The goal is an in-plane stress of 2.49 GPa, within 0.30 GPa, for ZrTiSi2Ge2 (P2). The setting to adjust is the biaxial strain in the (001) plane, and each run uses r2SCAN in GPAW. For this exercise, the available settings are limited to -1, -0.5, +0.5 and +1 %.

We start at −1 % and obtain −2.83 GPa. So far the result is too low, and it is known that more stretching needs more tensile stress. The search therefore continues with +0.5 % and obtains 1.30 GPa. The last two runs, joined by a straight line, point to about +0.93 %. At +1 %, the nearest setting available, the result is 2.54 GPa. The target of 2.49 GPa is now met within the tolerance, and the search is complete.